### Tuning the volume per atom of Ti3NbB4 (Pm) by biaxial strain in the (010) plane

The aim here is to find the biaxial strain in the (010) plane at which the volume per atom of Ti3NbB4 (Pm) reaches 10.65 Å³, within 0.03 Å³. The calculations use PBE in VASP 6.6.1. Calculations were possible only at -3.6, -2.4, -1.2 and 0 %.

At −3.6 %, the first calculation gives 10.25 Å³. The value so far is too low. Since stretching a crystal usually gives it more volume, the next setting should lie on the side that corrects this, so we try −1.2 %, which gives 10.66 Å³. Since the result now agrees with the target within the tolerance, no further runs are needed. Between the runs, an interpolation gives about −1.26 % for exactly 10.65 Å³.